Here we search 10 crystals that contain oxygen for one whose longitudinal speed of sound comes to 11.4 km/s within 0.2 km/s. Calculations with MACE-MPA-0 in MACE are run for one candidate at a time. The mean atomic mass is already known for every candidate and is listed in the table below.

```
candidate  structure  mean atomic mass (u)
Zr3GeO8         Cmmm                    40
Cs4SnO4         C2/c                    79
AlGaB2O6         R-3                    21
Sr6SnPbO2      Fm-3m                    88
BeSO4            I-4                    18
Y2ScAlO6          Cm                    35
SiCO4          F-43m                    17
BaSrRu2O6       Amm2                    52
Hf4TiO10        C2/m                    61
TaVO4           Cmmm                    49
```

Our choice was guided by earlier results for crystals that contain oxygen, which show that those with a higher mean atomic mass mostly have a lower longitudinal speed of sound. The first candidate is Hf4TiO10, and its longitudinal speed of sound comes out as 6.3 km/s. This is too low, so we next take a crystal with a lower mean atomic mass: SiCO4, whose mean atomic mass is 17 u. It gives 11.4 km/s. This crystal is therefore the one we set out to find, with 11.4 km/s as the target, and no further candidates needed checking.